We have 8 crystals of space group Fd-3m and want one whose minimum direct gap is 4.922 eV, plus or minus 0.100 eV. One candidate at a time, we calculate it with HSE06@PBE in GPAW 26.7.0. Before these calculations, the crystal structures had already been relaxed with PBE. We start with the mean atomic mass, which is known for all of them.

\begin{tabular}{lr}
\hline
candidate & mean atomic mass (u) \\
\hline
Ge3N4 & 39.1 \\
Cd2Sb2O7 & 52.8 \\
Si3N4 & 20.0 \\
Sn3N4 & 58.9 \\
Ta2Pb2O7 & 80.8 \\
RbAlO2 & 36.1 \\
Zr3N4 & 47.1 \\
SnSe2 & 92.2 \\
\hline
\end{tabular}

The choice is guided by earlier results for crystals of space group Fd-3m, in which a higher mean atomic mass mostly came with a smaller minimum direct gap.

Let's begin with SnSe2. Its minimum direct gap is 1.122 eV. Since that's too low, we look for a lower mean atomic mass. For RbAlO2 the mean atomic mass is 36.1 u, and the result is 4.982 eV. This result falls within the tolerance, which makes this crystal the one being looked for.